**A search among crystals that contain antimony for a given bulk modulus**

Among 9 crystals that contain antimony, a crystal with a bulk modulus of 48.80 GPa, within 0.60 GPa, is sought. Each candidate is calculated in turn with PET-OMat-S+D3(BJ) using UPET.

The table lists the volume per atom of the candidates, as obtained in earlier calculations.

```json
[
  {"candidate": "InSb (zinc blende)", "volume per atom (Å³)": 35.19},
  {"candidate": "Cu3SbS3 (R3c)", "volume per atom (Å³)": 17.22},
  {"candidate": "Al3Tl3Sb2AsP3 (P31m)", "volume per atom (Å³)": 27.08},
  {"candidate": "Al3Ga2InSb6 (C2)", "volume per atom (Å³)": 29.91},
  {"candidate": "Bi5SbTe7Se2 (P3m1)", "volume per atom (Å³)": 32.22},
  {"candidate": "Bi7SbTe12 (R3m)", "volume per atom (Å³)": 33.60},
  {"candidate": "Al4In8SbAsP10 (Cm)", "volume per atom (Å³)": 24.46},
  {"candidate": "InSbS (C2/m)", "volume per atom (Å³)": 28.06},
  {"candidate": "MgAlSbTe (R3m)", "volume per atom (Å³)": 30.95}
]
```

In earlier results for crystals that contain antimony, the bulk modulus is mostly lower when the volume per atom is larger. This relation is used to select the next candidate.

For InSbS, the first candidate, the bulk modulus comes out as 20.53 GPa. This is below the target, so the next candidate has a smaller volume per atom: Cu3SbS3, with a volume per atom of 17.22 Å³. It gives 49.14 GPa. This matches the target within the tolerance, so this crystal is the one sought.